The target is a mean nearest-neighbour distance of 2.1808 Å for Zr3PbO4F6 (Fm-3m), with a tolerance of 0.0007 Å. The setting varied is biaxial strain in the (001) plane. Each run is a PBEsol calculation in VASP. No setting other than -1.5, -0.75, 0, +0.75 and +1.5 % is open for a run.

The search starts at 0 %. The result there is 2.1792 Å. The value so far is too low. It is known that stretching a crystal usually moves its atoms apart. The next setting is therefore +1.5 %. It gives 2.1830 Å.

A straight line through the last two runs reaches the target at about +0.63 %. The nearest available setting is +0.75 %. It gives 2.1809 Å. This is within the tolerance of the target. The search ends.